Biaxial strain in the (100) plane required for a chosen density in Sn2SeS3 (Cm)

Using MACE 0.3.16 at the MACE-MPA-0+D3(BJ) level, we searched for the biaxial strain in the (100) plane giving Sn2SeS3 (Cm) a density of 5.07 g/cm³, within 0.01 g/cm³. The settings open to us are limited to -1.5, -0.75, 0, +0.75 and +1.5 %.

Starting at +1.5 %, we obtain 4.87 g/cm³. Stretching a crystal usually lowers its density, as is well established. With the value too low, the search moves to +0.75 % and obtains 4.91 g/cm³.

Linearly, the target should lie near -2.25 %. The closest setting available is -1.5 %, and it gives 5.07 g/cm³. That meets the tolerance, and the search finishes after three runs.

The full sequence of runs is set out below in the order in which they were made.

\begin{tabular}{lr}
\hline
strain (\%) & density (g/cm³) \\
\hline
1.5 & 4.87 \\
0.75 & 4.91 \\
-1.5 & 5.07 \\
\hline
\end{tabular}